## Screening crystals that contain fluorine for a target elastic constant C44

Which of 14 crystals that contain fluorine has an elastic constant C44 of 43.49 GPa within 2.00 GPa? Elastic constant C44 is calculated one candidate at a time with SevenNet-l3i5 in SevenNet 0.13.0.

The formation energy of the candidates, from earlier calculations:

```
candidate           structure  formation energy (eV/atom)
MgAgF3       cubic perovskite                      −2.536
La2HS2F                 P-6m2                      −2.347
LiScF4                   R-3m                      −3.553
Na6Te2ClO8F             Fm-3m                      −1.573
NaNb4O5F               P4/mmm                      −2.213
BaCeO2F2                  R3m                      −3.512
BaPbF4                   R-3m                      −3.175
Mg2SnPF3               P4/mmm                      −1.882
CsPbIF2                P4/mmm                      −1.968
Cs2AuF4                I4/mmm                      −2.012
Li4CuF5                I4/mmm                      −2.519
RbNb4O5F               P4/mmm                      −2.253
HfPbO2F2                  R3m                      −2.843
CsBiF4                   R-3m                      −2.614
```

The search is guided by earlier results for crystals that contain fluorine: where the formation energy is higher, the elastic constant C44 is mostly lower. First candidate: La2HS2F, 33.38 GPa. Below the target, so a lower formation energy is tried next. HfPbO2F2, at −2.843 eV/atom, gives 44.88 GPa. Close enough to 43.49 GPa, so this is the crystal sought.